At which pressure the density of TaAlCoRu (P4mm) reaches 11.40 g/cm³, within 0.01 g/cm³, is determined below by a series of PBEsol calculations in VASP. The available runs are restricted to the settings 0, 2, 4 and 6 GPa.

The initial run is made at 0 GPa and gives 11.21 g/cm³. It is known that pressure raises the density. With the present value too low, the appropriate next setting is 2 GPa, and it gives 11.31 g/cm³. From the last two runs, a linear estimate puts the target at approximately 3.8 GPa. The next run is therefore at 4 GPa, the nearest setting available, and gives 11.40 g/cm³. The result agrees with the target of 11.40 g/cm³ within the tolerance, so no further run is needed.